Searching crystals of space group Imma for a chosen formation energy

Here we look for a crystal with a formation energy of -0.2637 eV/atom, within 0.0600 eV/atom, among 14 crystals of space group Imma. One candidate at a time is calculated with MACE-MPA-0 using MACE. Here is the mean nearest-neighbour distance of every candidate, taken from earlier calculations:

```
candidate	mean nearest-neighbour distance (Å)
ZrSnS4	2.58
Ca3GeS	2.78
TiAlCu	2.61
AuPd	2.86
TiMoN	2.07
VSnS4	2.43
LaMnCo	2.70
ScAlN2	2.13
BaLiCuO2	2.01
ZrTaAl4	2.78
LiVGaS4	2.39
YCu2	2.65
LuGaGe	2.84
TaAlCu	2.59
```

Among crystals of space group Imma, those with a larger mean nearest-neighbour distance have mostly shown a higher formation energy in earlier results. That rule guides the choice here. The first candidate is LaMnCo, and its formation energy comes out as 0.0013 eV/atom. The value lies above the target. A crystal with a smaller mean nearest-neighbour distance is therefore next: TaAlCu, whose mean nearest-neighbour distance is 2.59 Å. It gives -0.2879 eV/atom. That value is close enough to the target of -0.2637 eV/atom, and this crystal is the one the search was after. It took two runs.